The share of Pb replaced by Ge at which BaPb3 (R-3m) has a mean nearest-neighbour distance of 2.92 Å (tolerance 0.02 Å) is determined from a series of r2SCAN calculations with VASP. Calculations are available only at 0, 22.2, 66.7, 77.8 and 100 %.

The search begins at 100 % with a result of 2.87 Å. Run 1 was placed at a boundary setting and returned a value below the target. All remaining candidates lie on one side of it. The next run, at 66.7 %, returned 2.99 Å. A straight line through the last two results puts the target near 86 %. At 77.8 %, the nearest setting available, the value is 2.93 Å. The deviation from the target 2.92 Å is within the tolerance, so the search stops here.